We want the strain along [100] under uniaxial stress at which CsPbBrCl2 (P4/mmm) has a volume per atom of 36.71 Å³, within 0.04 Å³. The calculations for this are done with PBEsol in VASP 6.6.1. We can only run the calculations at the following settings: -3, -2, -1 and 0 %. Values in between are not available.

For a start, we try 0 %, which gives 37.25 Å³. Our result is too high, so we need to move the setting. We know that stretching a crystal usually gives it more volume. That points us to -1 %, which gives 36.97 Å³. Following a straight line through the last two runs, the target should be at about -1.9 %. So we try -2 %, the nearest available setting, and get 36.69 Å³. That is close enough to the target of 36.71 Å³, so the search stops here after three runs.